At which biaxial strain in the (100) plane does the strain normal to the plane of HfTi2NbO8 (Cm) come to 1.643 %, within 0.200 %? Calculations with PBEsol in the unnamed code are used to answer this. Runs are possible at -1.6, -0.8, +0.8 and +1.6 % only, so the answer has to be one of these settings.

The search begins at +1.6 %, with a result of −1.760 %.

It is known that a crystal that is stretched in a plane usually gets thinner across it. With the current value too low, this points to −0.8 %, and the result there is 0.989 %.

A straight line through the last two runs reaches the target at about −1.37 %. The nearest available setting is −1.6 %, which gives 2.026 %.

The search ends without a match. Settings −1.6 % and −0.8 % are neighbours and their results bracket 1.643 %, yet both fall outside the tolerance. Of the two, −1.6 % comes closest at 2.026 %. Linear interpolation puts the target at about −1.30 %.